The task is to find, among 11 crystals of space group P3m1 that contain bromine, one with a formation energy of -0.29 eV/atom ± 0.05 eV/atom. Candidates are calculated one by one with rev-vdW-DF2 in VASP 6.6.1. The table below gives the mean nearest-neighbour distance of each candidate, taken from earlier calculations.

| candidate | mean nearest-neighbour distance (Å) |
|---|---|
| CrAsBr | 2.480 |
| CdSiAsBr | 2.604 |
| Ga2PBr | 2.564 |
| SiSbBr | 2.753 |
| Ca3SnBr8 | 2.929 |
| PbIBr | 3.127 |
| GaInSbBr | 2.794 |
| AuBBrN | 1.814 |
| CdPb2Br6 | 2.974 |
| Sb4BrN | 2.756 |
| PdBrCl | 2.573 |

Among crystals of space group P3m1 that contain bromine, those with a larger mean nearest-neighbour distance mostly have a lower formation energy. Earlier results show this. The search uses it.

1. The first candidate is PdBrCl. Its formation energy comes out at -0.38 eV/atom.
2. This is below the target. A candidate with a smaller mean nearest-neighbour distance is needed, and Ga2PBr (2.564 Å) is chosen. It gives -0.28 eV/atom.

This crystal is the one sought. No further candidates need checking.